# Finding the biaxial strain in the (001) plane that gives ZrSi3O8 (P-4m2) a target strain normal to the plane

At which biaxial strain in the (001) plane does the strain normal to the plane of ZrSi3O8 (P-4m2) come to 4.2 %, within 0.4 %? To answer this, PBEsol calculations are run in VASP 6.6.1 at several settings. Only the settings -3, -1.5, +1.5 and +3 % can be computed.

At +1.5 %, the first calculation gives −2.1 %. So far the value is too low. It is known that a crystal that is stretched in a plane usually gets thinner across it, and this points to −1.5 % as the next setting. The run there returns 2.0 %. The last two results define a straight line that reaches the target at about −3.1 %. Since the closest setting available is −3 %, the next run uses it and gives 4.0 %. The search is complete after three runs, because this value is within the tolerance.

The table below lists every run described above, in the order in which it was made.

```
strain (%)  normal strain (%)
1.5                      −2.1
−1.5                      2.0
−3                        4.0
```